### Selection of a crystal from films with (001) faces by its ionisation energy

The question is which of 12 films with (001) faces has an ionisation energy of 7.3 eV, within 0.1 eV. The ionisation energy is calculated with PBEsol in GPAW, one candidate at a time. Earlier calculations give the band gap for every candidate. The table lists them.

```
candidate        crystal structure             film  band gap (eV)
Si3Ge(001)                    P2/m  6.7 Å, H-capped           0.95
ZrO2(001)                     Pnma            6.5 Å           3.52
BiAsO4(001)                 I4_1/a            8.7 Å           2.65
AgCl(001)                rock salt            8.2 Å           0.94
NaSb(001)                   P2_1/c           11.0 Å           0.82
ZnSnO3(001)                   C2/m           15.1 Å           1.74
BiS2(001)                     C2/m            4.4 Å           1.41
TiO2(001)                 I4_1/amd            7.2 Å           1.56
CaSO4(001)                    Cmcm            3.5 Å           4.94
ZnSb2O6(001)              P4_2/mnm            9.3 Å           0.87
MgTa2O6(001)              P4_2/mnm           18.4 Å           2.66
Co2SbAsSe2(001)               P2_1           11.6 Å           0.19
```

For films with (001) faces, earlier results link the band gap to the ionisation energy. A larger band gap mostly means a higher ionisation energy. Candidates are chosen accordingly. Co2SbAsSe2(001) is calculated first. It gives 4.8 eV. The result falls short. The search moves to a larger band gap. The candidate is MgTa2O6(001), at 2.66 eV. The result is 7.5 eV. By a straight line through the last two points, the target needs a band gap of about 2.48 eV. Of the remaining crystals, BiAsO4(001) is closest with 2.65 eV. It yields 7.3 eV. The condition is fulfilled by this crystal. No further candidates are examined.